For ZnSiAs2 (R3m), the distance to the site's neighbours depends on the share of Zn replaced by Ga. The aim is a distance to the site's neighbours of 2.460 Å, within 0.002 Å. We calculate it with SevenNet-0 in SevenNet. Runs are possible at 0, 7.69, 14.29 and 25 %, and at no other setting.

The first setting is 7.69 %. It gives 2.467 Å. So far the value is too high. To learn which way to go, we calculate at 25 % as well. This gives 2.475 Å.

The value moved away from the target. We therefore turn to 0 %, on the opposite side. The result is 2.456 Å. The target of 2.460 Å falls between the results of 0 % and 7.69 %, which are adjacent settings. Both miss the tolerance. We therefore report 0 % as the closest, with 2.456 Å. A linear estimate gives about 2.8 % for the target.